At what biaxial strain in the (110) plane does the volume per atom of BaTiO3 (cubic perovskite) come to 12.79 Å³, within 0.03 Å³? This is settled by calculations with Quantum ESPRESSO using PBEsol. Because runs can be performed only at -0.75, 0, +0.75 and +1.5 %, the discussion that follows is confined to these settings.

At +1.5 %, the initial calculation yields 12.87 Å³.
The result so far was too high, and since stretching a crystal usually gives it more volume, the next run used +0.75 %, which gave 12.73 Å³.
The target of 12.79 Å³ falls between the results for +0.75 % and +1.5 %, two neighbouring settings, and since neither is within the tolerance, the search concluded without a match. The closest result is that of +0.75 %, at 12.73 Å³, while a straight line between the two points meets the target at about +1.07 %.